The goal is to find the biaxial strain in the (001) plane that gives Mg14SnSb (Amm2) an in-plane stress of 0.803 GPa, within 0.200 GPa. Calculations with PBEsol in VASP 6.6.1 are used for this. The calculations can only be done at -2.4, -1.2, +1.2 and +2.4 %.

The first calculation is at -2.4 %. The result is -2.243 GPa. So far the result is too low. Since more stretching needs more tensile stress, the next setting should be -1.2 %. The run with -1.2 % gives -1.121 GPa. A linear estimate from the last two runs puts the target near +0.9 %. The closest setting I can use is +1.2 %. The result there is 0.897 GPa. This result is within the tolerance of the target. The search ends here.

The next table summarizes the runs. Each row is one run, in the order it was made.

| strain (%) | in-plane stress (GPa) |
|---|---|
| -2.4 | -2.243 |
| -1.2 | -1.121 |
| 1.2 | 0.897 |